## Adjusting biaxial strain in the (001) plane to reach a chosen in-plane stress in K2Te (antifluorite)

Task: find the biaxial strain in the (001) plane at which the in-plane stress of K2Te (antifluorite) reached −0.24 GPa, within 0.05 GPa. Calculations were run with PBEsol in Quantum ESPRESSO. We could run the calculations at -2, -1, +1 and +2 %, and at no other settings.

Run 1 was made at −2 % and gave −0.54 GPa. So far the result was too low. It is known that more stretching needs more tensile stress. On that basis −1 % was chosen next. It gave −0.27 GPa. This result was close enough to the target of −0.24 GPa, within the tolerance, and the search was finished.